Target: a basal-plane product of resistivity and mean free path of 16.4 ×10⁻¹⁶ Ω m² for LaH2 (fluorite), within 0.1 ×10⁻¹⁶ Ω m², reached by adjusting the biaxial strain in the (001) plane. Each run is a PBEsol calculation in the unnamed code. Only the settings -1, -0.5, +0.5 and +1 % can be used for runs.

A first run at +1 % gives 17.2 ×10⁻¹⁶ Ω m². The result from the first run, made at one end of the settings, is too high. The search is thus confined to one side, and -0.5 % follows. The value obtained is 16.6 ×10⁻¹⁶ Ω m². A linear estimate from the last two runs puts the target near -1.00 %. The closest setting available is -1 %, which gives 16.4 ×10⁻¹⁶ Ω m². This result lies within the tolerance, so no further runs are needed. Total: three runs.